This section determines which pressure brings the lattice parameter c of Al3AgSn (Cm) to 11.38 Å within 0.01 Å, using PBEsol in VASP. Calculations are available only at 0, 2.5, 5 and 10 GPa.

A first calculation at 2.5 GPa yields 11.58 Å. It is known that pressure usually shortens the lattice parameters. Given a result that is too high, the search continued with 5 GPa, which gave 11.51 Å. A linear estimate from the last two runs places the target near 9.6 GPa. The closest setting that can be used is 10 GPa, and it yields 11.38 Å. The target of 11.38 Å is met at 10 GPa, where the value is 11.38 Å. The search required three runs.